**Finding the strain along [100] under uniaxial stress that gives Al2SbAs (P-4m2) a chosen mean nearest-neighbour distance**

Using r2SCAN in VASP, we look for the strain along [100] under uniaxial stress that brings the mean nearest-neighbour distance of Al2SbAs (P-4m2) to 2.530 Å, within 0.001 Å. Calculations are available at -3, -2, -1 and 0 % and at no other settings.

At -2 %, the first run gives a value of 2.524 Å. To correct a value that is too low, we use the fact that stretching a crystal usually moves its atoms apart. This leads to 0 %, and the run gives 2.536 Å. Following a straight line through the last two points, the target should lie near -1.0 %. So the next run is at -1 %, the closest setting, and gives 2.530 Å. This meets the tolerance, and the search finishes.